The minimum direct gap of 11 crystals of space group Cm that contain sulfur is calculated one by one with r2SCAN in VASP until one comes to 3.4 eV within 0.1 eV. Structures used here come from an earlier relaxation with PBE.

Known values of mean atomic mass for all candidates:

```
candidate	mean atomic mass (u)
KNaPt4Se3S3	98
CsLiH4SO5	21
AlGa3S6	43
La4TeS3O4	70
La4S5O	73
SnPb2SeS2	113
Cd2SeS	84
ScInS3	51
Y4S5O	53
Mg3ZnS4	33
Ge2SnS3	60
```

Within crystals of space group Cm that contain sulfur, earlier data link a higher mean atomic mass with a smaller minimum direct gap in most cases. This guides the choice, and the rule is not applied beyond crystals of space group Cm that contain sulfur.

The search begins with Ge2SnS3, whose minimum direct gap comes out at 1.3 eV.

Too low: the search moves to a lower mean atomic mass, choosing CsLiH4SO5 (21 u). The result is 5.4 eV.

By linear estimate from the last two results, the target lies near a mean atomic mass of 40 u. The closest remaining candidate, AlGa3S6 at 43 u, gives 1.6 eV.

Drawing a straight line through the last two results gives a mean atomic mass near 33 u. Mg3ZnS4, with 33 u, is the closest left and gives 3.4 eV.

This crystal is the one that was looked for. No further candidates are checked.